The aim is to determine the pressure for which Pd (fcc) attains a lattice parameter a of 3.8376 Å, within a tolerance of 0.0020 Å. The calculations are carried out in Quantum ESPRESSO with PBEsol. Calculations are available only at the following settings: 0, 2, 4, 6 and 8 GPa.

At 0 GPa, the initial calculation yields 3.8820 Å. So far the result is too high. It is known that pressure usually shortens the lattice parameters. The search therefore moves to 4 GPa, which yields 3.8581 Å. From the last two runs, a linear estimate puts the target at about 7.4 GPa. Of the settings available, 8 GPa lies closest, and there the result is 3.8364 Å. This value meets the target of 3.8376 Å within the tolerance, which concludes the search.